We want the density of HfSe2 (CdI2 type) to come to 7.6 g/cm³, within 0.1 g/cm³, and ask which share of Hf replaced by Zr achieves this. The answer comes from LDA calculations in SIESTA. We can carry out runs at 0, 25, 50, 75 and 100 % and at no other settings.

At 100 %, the starting point, the result is 5.9 g/cm³.

An extreme setting was used first, and it produced a value below what we want. The search can only go one way from there. The next run, with 50 %, gives 7.0 g/cm³.

The last two points, joined by a straight line, reach the target at about 23 %. At 25 %, the nearest setting, the result is 7.6 g/cm³.

This is within the tolerance, and the search ends here after three runs.